# ZrPt3Si4 (Pm): the biaxial strain in the (001) plane that gives a chosen strain normal to the plane

Goal: the biaxial strain in the (001) plane at which the strain normal to the plane of ZrPt3Si4 (Pm) reaches 2.0 %, within 0.4 %. Calculations use SevenNet-l3i5 in SevenNet 0.13.0. Calculations can be done for -3, -1.5, +1.5 and +3 % and for no other settings.

First setting -3 %. The value comes out as 3.8 %. The value so far is too high. It is known that a crystal that is stretched in a plane usually gets thinner across it. So the next setting is +1.5 %. It gives -1.8 %. The last two points on a straight line give about -1.6 % for the target. The run goes to -1.5 %, the nearest option, and gives 1.8 %. This is within the tolerance. The search ends here.

Each run from the steps above is listed here. The order is the order of the runs.

| strain (%) | normal strain (%) |
|---|---|
| -3 | 3.8 |
| 1.5 | -1.8 |
| -1.5 | 1.8 |